At which strain along [001] under uniaxial stress does the volume per atom of ZnCd3S4 (Cm) come to 23.96 Å³, within 0.01 Å³? Calculations with PBE+D3(BJ), carried out in SIESTA, are used to answer this. A run may be performed at each of the settings 0, +1, +2 and +3 %, but at no other setting.

A first run is made at 0 %. It gives 23.83 Å³. It is known that stretching a crystal usually gives it more volume. As the value so far is too low, the next setting lies on the side this indicates, and the run at +2 % gives 23.96 Å³. The result agrees with the target of 23.96 Å³ within the tolerance, so the search is complete after two runs.